Matching a desired density within crystals of space group R-3m

This study searches 10 crystals of space group R-3m for a density of 2.93 g/cm³ within 0.10 g/cm³. Each candidate is evaluated in turn with PBE as implemented in VASP. Each candidate is listed below together with its mean atomic mass, which is known beforehand.

```
candidate,mean atomic mass (u)
Li3InO2,28
Li4AgCl5,31
MgSn3S4,64
Ti4AlMo2Sn,66
HgSbSe2,120
Zn2SbBr,83
NaYF4,31
LiMnO2,23
Eu2SeS,104
K2CdSe2O6,40
```

In the case of crystals of space group R-3m, earlier work shows that a higher mean atomic mass is largely associated with a higher density, and the search is steered accordingly.

The search starts with MgSn3S4, yielding 4.52 g/cm³. As this exceeds the target, a crystal with a lower mean atomic mass is chosen next: Li4AgCl5, with 31 u, which gives 2.87 g/cm³. The result agrees with 2.93 g/cm³ within the tolerance, so this crystal is the one sought.